The target is a transverse strain of 0.581 % for NbWMo5 (Fmm2), within 0.060 %. The setting to vary is the strain along [001] under uniaxial stress. Each run uses PET-OMAD-S in UPET. Runs are possible only at -1.6, -0.8, +0.8 and +1.6 %.

At +1.6 %, the first run gives -0.549 %. The current value is too low. Physics tells us that a crystal that is stretched in one direction usually shrinks across it. This points to -0.8 %, which gives 0.274 %. Draw a straight line through the last two results. It meets the target near -1.70 %. So the next run is at -1.6 %, which gives 0.563 %. The value lies within the tolerance, so we stop.